Which of 10 crystals of space group P4/mmm has a bulk modulus of 75.16 GPa, within a tolerance of 6.00 GPa? To answer this, the bulk modulus is computed for each candidate in turn with PBEsol in VASP 6.6.1.

Previous calculations have established the volume per atom of each candidate, and these values are summarized in the table.

```
candidate  volume per atom (Å³)
SnPbF4                   16.634
BaZrSeO2                 19.395
LiAsSe2                  19.191
Ti2BeRu                  13.475
Co2AgMo                  12.735
TaAlCo2                  12.466
Ta2Al5Rh                 15.498
Ti2TaMo3                 15.670
Ti3Ni2Mo                 13.860
NbMo2                    15.970
```

In crystals of space group P4/mmm, a larger volume per atom has usually been associated with a lower bulk modulus. This observation, limited to crystals of space group P4/mmm, guides the order in which candidates are examined. Starting with Ti3Ni2Mo, the calculated bulk modulus amounts to 171.18 GPa. This result is too high, so a crystal with a larger volume per atom is taken next: SnPbF4, whose volume per atom is 16.634 Å³. It gives 78.35 GPa. The value lies within the tolerance of the target, and the crystal sought has been identified after two runs.